Which of 16 crystals that contain sulfur has a band gap of 0.9 eV, within 0.1 eV? To answer this, we calculate the band gap with WC in FLEUR, one candidate at a time. Before these calculations, the structures had been relaxed with another method, PBEsol. The table below gives the known mean atomic mass of each candidate.

\begin{tabular}{lrr}
\hline
candidate & structure & mean atomic mass (u) \\
\hline
TaInSeS & Pmm2 & 101.70 \\
Cd2TeS & P3m1 & 96.12 \\
CdPbS2 & P4/mmm & 95.93 \\
Pb5Se2S3 & R-3m & 129.01 \\
LiS & P6\_3/mmc & 19.50 \\
Cd4SeS3 & P3m1 & 78.10 \\
K2Li2TeS & Imma & 41.96 \\
Sn4Pb2Se3S3 & P2/m & 101.86 \\
ZnS & P6\_3mc & 48.72 \\
SnS & zinc blende & 75.38 \\
InAgS2 & R-3m & 71.70 \\
NaInS2 & R-3m & 50.48 \\
Zn4SeS3 & P3m1 & 54.58 \\
ZnCd2S3 & P3m1 & 64.40 \\
ZnCo2S4 & spinel & 44.50 \\
RbCu4S3 & P4/mmm & 54.48 \\
\hline
\end{tabular}

Among crystals that contain sulfur, earlier results show a general pattern: where the mean atomic mass is higher, the band gap is mostly smaller. This helps guide the search.

1. Our first choice is CdPbS2, and its band gap turns out to be 0.0 eV.
2. Below the target: a lower mean atomic mass is needed, and ZnCd2S3, at 64.40 u, gives 1.1 eV.
3. A straight line through the last two results puts the target at a mean atomic mass of about 70.13 u. Of the remaining candidates, InAgS2 comes nearest, with 71.70 u, and gives 0.9 eV.

This crystal therefore meets the target, and the search stops after three runs.